Sought: a crystal, out of 10 crystals that contain aluminium, whose band gap is within 0.100 eV of 1.337 eV. Method: LDA. Program: CP2K. One candidate per run. The crystal structures were relaxed beforehand with r2SCAN.

The mean atomic mass of each candidate is already known:

\begin{tabular}{lrr}
\hline
candidate & structure & mean atomic mass (u) \\
\hline
Sc3Zn2AlO8 & R-3m & 30 \\
Sc3Al2GaN6 & Amm2 & 29 \\
Al2GaInTe3Se & Immm & 88 \\
Sc2Al3InCd3O12 & Cm & 39 \\
AlGa7N8 & P3m1 & 39 \\
Al4Ga2AsP5 & Cm & 40 \\
TiAl & Pmma & 37 \\
Al2BN3 & P6\_3mc & 18 \\
Ti4AlCoN2 & P-6m2 & 38 \\
Al2Ga3InSb6 & Cm & 92 \\
\hline
\end{tabular}

Earlier results for crystals that contain aluminium show that those with a higher mean atomic mass mostly have a smaller band gap. This guides the choice of candidates.

1. The first candidate is Al2Ga3InSb6. Its band gap comes out as 0.000 eV.
2. Since the result falls short of the target, the search turns to Al2GaInTe3Se, whose mean atomic mass is lower, at 88 u. Its result is 0.000 eV.
3. The value is below the target. The next candidate, Sc2Al3InCd3O12, has a lower mean atomic mass (39 u) and gives 1.770 eV.
4. Above target, so the next choice is Al4Ga2AsP5, with a higher mean atomic mass of 40 u. It yields 1.403 eV.

With a deviation from 1.337 eV inside the tolerance, this crystal is the one sought.